Which share of Se replaced by Te brings CdHgSeS (P3m1) to the desired lattice parameter a

I looked for the share of Se replaced by Te at which CdHgSeS (P3m1) has a lattice parameter a of 4.3513 Å, allowing 0.0070 Å either way, using r2SCAN in the unnamed code. Runs are possible only at the following settings: 0, 33.3, 66.7 and 100 %.

I began at 100 %, which gave 4.3993 Å.

With the extreme setting of the first run giving too high a result, every remaining candidate lay on a single side of it. Of these, 33.3 % was tried next, and the calculation returned 4.3074 Å.

A linear estimate from the last two runs places the target at about 65 %. I ran the nearest available setting, 66.7 %, and obtained 4.3531 Å.

As this is within the tolerance, no further runs were needed. The search took three runs in total.

The following table summarises each run in turn, from first to last.

| share replaced (%) | a (Å) |
|---|---|
| 100 | 4.3993 |
| 33.3 | 4.3074 |
| 66.7 | 4.3531 |